In this part we want to find the biaxial strain in the (001) plane at which the volume per atom of ZrTiO4 (Cmmm) reaches 11.79 Å³, within 0.03 Å³. To answer this we ran calculations with PET-MAD-S 1.6 in UPET 0.3.1. The runs were limited to 0, +1.2, +2.4 and +3.6 %, so no other settings were available to us.

The first run, at +3.6 %, gives 12.21 Å³.

Since stretching a crystal usually gives it more volume and our value was too high, it made sense to try +2.4 % next. That run gave 12.00 Å³.

From a straight line through the last two runs we expect the target at about +1.2 %. The nearest setting is +1.2 %, giving 11.81 Å³.

That lies within the tolerance of the target, so no more runs are needed.